This section concerns the pressure needed for the volume per atom of Ba2AuSbS4 (Pmmm) to reach 26.6 Å³, within a tolerance of 0.1 Å³. I ran PBEsol calculations in VASP at successive settings. Calculations can be carried out only at the following settings: 0, 0.5, 1 and 1.5 GPa.

I began at 0 GPa and obtained 27.7 Å³. Given that pressure lowers the volume per atom, and that the value so far was too high, the appropriate next setting was 1 GPa. At this setting I found 27.0 Å³. The last two runs, joined by a straight line, point to about 1.57 GPa. At 1.5 GPa, the closest available setting, I obtained 26.6 Å³. The result agrees with the target within the tolerance, and the search was complete after three runs.